This section determines the pressure for which the maximum zone-centre phonon frequency without LO shift of CdPbS2 (P4/mmm) is 177.21 cm⁻¹ within 2.00 cm⁻¹. All runs use PET-MAD-S 1.6 in UPET 0.3.1. Runs are available at 0, 2, 4 and 6 GPa and at no intermediate or further settings.

The first run, at 0 GPa, gives 165.80 cm⁻¹.

The first run used a setting at one end of the available range, and the result was too low. Only settings on one side are therefore left, and 2 GPa was run next. It gave 178.01 cm⁻¹.

Since this is close enough to 177.21 cm⁻¹, the search is complete.

By interpolation between the runs, the value 177.21 cm⁻¹ corresponds to about 1.87 GPa.